# Crystals that contain palladium: which one has the wanted density

We look for a density of 4.20 g/cm³, within 0.30 g/cm³, among 10 crystals that contain palladium. One crystal is calculated at a time. The method is PBEsol, and the program is VASP. The mean atomic masses of all candidates are known in advance. They are shown below.

```
candidate	structure	mean atomic mass (u)
Ti2PdSi2	P4/mbm	51.66
RbDyPdO3	Imm2	67.06
MgPdTe4	P2_1/c	106.85
AgPd3	Cmmm	106.78
PdPt3	Fm-3m	172.91
Mn2AgPdAs2	P-4m2	79.00
KPdS6I	P312	51.64
PdSeO4	C2/c	41.56
NiPd5Ge3	Amm2	89.85
Cu3AgPd2Sn2	R3m	93.60
```

Candidates are chosen with one trend in mind. In earlier results for crystals that contain palladium, those with a higher mean atomic mass mostly show a higher density. The first crystal tried is NiPd5Ge3, with a density of 10.48 g/cm³. The value is too high. The next crystal, PdSeO4, has a lower mean atomic mass of 41.56 u. The result is 4.37 g/cm³. This crystal meets the target. No further candidates were checked.